To find the share of Si replaced by Sn at which Si3GeO8 (Pmmm) has a mean nearest-neighbour distance of 1.9744 Å (within 0.0070 Å), I did a series of rigid-ion Morse runs with LAMMPS 22 Jul 2025. The set-up only allows runs at 0, 33.3, 66.7 and 100 %, so I can't check any intermediate values.

I started at 33.3 %, which gave 1.8459 Å. That is below the target. To see which way the value moves, a second run was needed, and at 66.7 % it gave 1.8789 Å.

That was the right direction but not far enough. Continuing to 100 % gave 1.9720 Å. That falls within the tolerance, so no further runs were needed.